The task is set for ZrTaSi2 (R-3m). At which biaxial strain in the (0001) plane does its strain normal to the plane come to 2.5 %, within 0.2 %? Calculations with r2SCAN in the unnamed plane-wave code are used to answer this. No settings other than -2, -1, +1 and +2 % can be used for the runs.

The search is started at +1 %. The result is -1.3 %.

The present value is too low. The side to search is set by a known relation: a crystal that is stretched in a plane usually gets thinner across it. Accordingly -1 % is used. It yields 1.2 %.

By a linear estimate, about -2.0 % is needed. This is rounded to -2 %. There, 2.4 % is obtained.

This is within the tolerance, and the search ends.